At which biaxial strain in the (11-20) plane does the mean nearest-neighbour distance of AlGaO3 (R3m) reach 1.919 Å, within 0.002 Å? We answered this with calculations using PBE in CP2K 2026.2. The available runs are restricted to -1.6, -0.8, 0, +0.8 and +1.6 %, and intermediate settings were not computed.

Starting at 0 %, we obtain 1.907 Å. So far the result is too low. Because stretching a crystal usually moves its atoms apart, the search continued with +0.8 % and obtained 1.913 Å. From a straight line through the two latest points, the target should lie at about +1.60 %. The closest setting, +1.6 %, gives 1.920 Å. That is close enough to the target, 1.919 Å, and the search stops here after three runs.